Which of 12 crystals that contain cadmium has a formation energy of -0.63 eV/atom, within 0.07 eV/atom? Candidates are calculated one by one with LDA in the unnamed code. Volume per atom of the candidates, from earlier calculations:

```
candidate    structure  volume per atom (Å³)
Cd8SiGe2Sn      I4/mmm                22.307
Cd2Pb2Se3S      I4/mmm                23.943
ZnCdSe2           P3m1                24.247
Zn5CdS5O          P3m1                18.088
Mg3Zn2CdSe6       P3m1                24.331
Zn5CdS6           P3m1                19.391
Sc2CdSnO6        P-6m2                12.639
CdSnTe2           R-3m                28.028
ZnCd3Se4         P-43m                25.612
MgCdO2           I-42d                13.291
CdSn5Se6          Cmm2                25.483
MnCd2NiO4         P3m1                13.186
```

Earlier results for crystals that contain cadmium show that a larger volume per atom mostly comes with a higher formation energy. This guides the choice of candidate.

The first crystal calculated is Sc2CdSnO6, with a formation energy of -2.51 eV/atom. Result too low. Next candidate ZnCd3Se4, volume per atom 25.612 Å³, larger than before. Result -0.57 eV/atom. This crystal meets the target within tolerance. The search stops here.